At which biaxial strain in the (001) plane does the in-plane stress of SiC (zinc blende) come to 3.276 GPa, within 0.400 GPa? Calculations with PBE, carried out in VASP 6.6.1, are used to answer this. A run may be performed at each of the settings -1, -0.5, +0.5 and +1 %, but at no other setting.

Starting at -0.5 %, the calculation gives -2.169 GPa. The current value is too low. It is known that more stretching needs more tensile stress, so the search continues with +0.5 %, which yields 2.096 GPa.

A straight line through the last two runs reaches the target at about +0.78 %. The nearest available setting is +1 %, which gives 4.122 GPa. The target of 3.276 GPa lies between the results for +0.5 % and +1 %, which are neighbouring settings, but neither result is within the tolerance. The closer of the two is +1 %, with 4.122 GPa. A straight line between the two results reaches the target at about +0.79 %.

The runs described above are listed in the table below, in the order in which they were carried out.

| strain (%) | in-plane stress (GPa) |
|---|---|
| -0.5 | -2.169 |
| 0.5 | 2.096 |
| 1 | 4.122 |